We have been working through 11 crystals that contain lead to find one with a band gap of 1.7 eV, within 0.1 eV, by calculating the band gap of each candidate in turn with PBE0 in the unnamed code.

Below, each candidate appears with its mean atomic mass, which was available from the outset.

| candidate | structure | mean atomic mass (u) |
|---|---|---|
| PbI2 | P6_3mc | 153.7 |
| PbF2 | fluorite | 81.7 |
| CsPbF3 | cubic perovskite | 79.4 |
| CsPbCl3 | cubic perovskite | 89.3 |
| PbSe | zinc blende | 143.1 |
| PbSe | rock salt | 143.1 |
| PbO | zinc blende | 111.6 |
| PbS | WC type | 119.6 |
| PbZrO3 | Amm2 | 69.3 |
| PbS | rock salt | 119.6 |
| CsPbBr3 | cubic perovskite | 116.0 |

Since earlier work on crystals that contain lead found that a higher mean atomic mass usually accompanies a smaller band gap, the candidates were chosen with this in mind.

1. The first candidate was CsPbCl3, whose band gap came out as 3.2 eV.
2. Since the value lay above the target, the next candidate was CsPbBr3, which has a higher mean atomic mass of 116.0 u, and its calculation returned 2.9 eV.
3. This is too high, so we turned next to a crystal with a higher mean atomic mass, namely PbSe (zinc blende), whose mean atomic mass is 143.1 u. It gave 1.7 eV.

The search therefore stopped with this crystal as the one being looked for.